The question here is which biaxial strain in the (001) plane brings the volume per atom of Ti3NbO8 (C222) to 12.206 Å³ within 0.010 Å³, and we address it with PBE in Quantum ESPRESSO. Runs were possible at -1, -0.5, 0, +0.5 and +1 % and at no other settings, which limits the question to these points.

We begin at 0 %, which yields 12.107 Å³.

The value so far was too low. Because stretching a crystal usually gives it more volume, the next run used +1 %, which gave 12.210 Å³.

That is close enough to the target of 12.206 Å³, and the search is complete after two runs.

An interpolation between the runs places an exact value of 12.206 Å³ at roughly +0.961 %.